I want to find which of the 11 crystals of space group P6/mmm reaches a mean nearest-neighbour distance of 2.261 Å, within 0.040 Å. To answer this I calculate one candidate at a time with PET-MAD-S 1.6 in UPET.

I start from the mean atomic mass, which is available for all candidates:

```
candidate  mean atomic mass (u)
BaSb2                    126.95
NaAu2                    138.98
HfBe5                     37.26
TaB2                      67.52
BaAs2                     95.72
BaC2                      53.78
LaZn3Si2                  65.20
RbC8                      20.17
BaP2                      66.43
Zr3NbB8                   37.75
KAu2                     144.35
```

For crystals of space group P6/mmm, earlier results link a higher mean atomic mass to a larger mean nearest-neighbour distance in most cases. That guided which candidate I took. The first calculation, for BaAs2, gives a mean nearest-neighbour distance of 2.967 Å. Since the result is above the target, I picked a crystal with a lower mean atomic mass: HfBe5, at 37.26 u. It gives 2.235 Å. This is the crystal I was looking for, so the search ends here.